This search targets a maximum gap near the Fermi level of 0.64 eV (within 0.10 eV) among 13 point defects in crystals that contain magnesium. I calculate candidates one by one with r2SCAN in VASP 6.6.1.

From earlier calculations, I have the following values of distance to the site's neighbours for the candidates.

```
candidate    crystal structure                      defect  mean distance to neighbours (Å)
Mg2SiGeN4                   Pc   O-doped, cell of 32 atoms                            2.005
Mg3MoN4                 Pmn2_1  Ga-doped, cell of 32 atoms                            1.993
Mg3SeS2                   P3m1  Bi-doped, cell of 24 atoms                            2.784
Mg3ZnO4                  Pm-3m  Al-doped, cell of 32 atoms                            1.940
NaMgBO3                   C2/c                    16.7% Ge                            1.747
MgZnSi2As4                 I-4                    12.5% Ga                            2.441
MgCdTe2                   P3m1  As-doped, cell of 36 atoms                            2.606
MgSnAsP             I2_12_12_1  Bi-doped, cell of 32 atoms                            2.745
Mg3ZnSi4N8                  P1                     6.25% O                            1.727
Mg2ZnCdS2O2                 Pm                       25% N                            2.045
Mg2C              antifluorite  Ag-doped, cell of 24 atoms                            2.455
Mg2ZnCd3O6                  Cm  Ag-doped, cell of 24 atoms                            2.184
MgZn2CdO4                   Pm                     6.25% N                            2.076
```

Since earlier results for point defects in crystals that contain magnesium mostly pair a larger distance to the site's neighbours with a smaller maximum gap near the Fermi level, I use the distance to the site's neighbours to pick which candidate to try.

A first calculation for O-doped Mg2SiGeN4 yields 2.19 eV.

The result exceeds the target. I therefore choose Bi-doped MgSnAsP, whose distance to the site's neighbours is larger at 2.745 Å, and obtain 0.41 eV.

A linear estimate from the last two points gives a distance to the site's neighbours of about 2.649 Å. I therefore calculate As-doped MgCdTe2, with 2.606 Å the closest remaining, and get 1.70 eV.

For a target of 0.64 eV, the results so far narrow the expected distance to the site's neighbours to the interval from 2.606 Å to 2.745 Å. None of the untried candidates lies within this interval, and the search therefore ends without a hit. The best result, obtained for Bi-doped MgSnAsP, was 0.41 eV.